Search for the biaxial strain in the (001) plane that gives Si7Ge (P-43m) the wanted minimum optical phonon frequency

For Si7Ge (P-43m), the biaxial strain in the (001) plane was sought at which the calculated minimum optical phonon frequency equals 65.22 cm⁻¹ within 2.00 cm⁻¹. All runs used LDA in VASP. At -3.6, -2.4, -1.2 and 0 %, and at no other setting, runs could be performed.

The search begins at -2.4 %, where the result is 87.45 cm⁻¹. Because the value is too high and one point alone gives no direction, the next run is placed at -1.2 %. It yields 103.07 cm⁻¹.

From a straight line through the two most recent results, the target should be met at roughly -4.1 %. At -3.6 %, the nearest available setting, the result is 64.50 cm⁻¹. The result meets the target of 65.22 cm⁻¹ within the tolerance, which ends the search.